### Searching among crystals of two elements for a target elastic constant C12

Which of 10 crystals of two elements has an elastic constant C12 of 28.48 GPa, within 2.00 GPa? To find out, the elastic constant C12 was calculated for one candidate after another with r2SCAN+D4 in VASP. The table below lists the volume per atom of each candidate, taken from earlier calculations.

| candidate | volume per atom (Å³) |
|---|---|
| BeSe (zinc blende) | 17.1 |
| CaTl (CsCl type) | 28.5 |
| CdS (rock salt) | 20.1 |
| CaCd (CsCl type) | 27.5 |
| Bi2Se3 (R-3m) | 29.2 |
| Ga2Au (antifluorite) | 18.7 |
| In2O (Pn-3m) | 21.0 |
| MgTe (zinc blende) | 33.3 |
| InN (zinc blende) | 15.5 |
| ZnSe (zinc blende) | 22.5 |

Among crystals of two elements, previous results show that the elastic constant C12 is mostly lower where the volume per atom is larger, so the choice was guided by the volume per atom.

First, In2O was calculated, and the result is 52.15 GPa.

The value is above the target, so the next candidate has a larger volume per atom. This is CaCd (27.5 Å³), which gives 28.34 GPa.

This is close enough to 28.48 GPa to meet the tolerance, so this crystal is the one that was wanted.